# Solution: tuning the volume per atom of Bi2SeO5 (Aem2) through the biaxial strain in the (100) plane

Here I determine the biaxial strain in the (100) plane at which Bi2SeO5 (Aem2) reaches a volume per atom of 15.79 Å³, within 0.04 Å³, by calculation with PET-OMat-S+D3(BJ) in UPET 0.3.1. I can only carry out calculations at -4.5, -3, -1.5 and 0 % and at no other setting.

Starting at 0 %, I get 16.06 Å³. The result is too high. I know that stretching a crystal usually gives it more volume, so the next setting is −3 %. It gives 15.51 Å³. A linear estimate from the last two runs puts the target at about −1.5 %. I use the nearest setting, −1.5 %, and obtain 15.79 Å³. This satisfies the tolerance, so no further run is needed.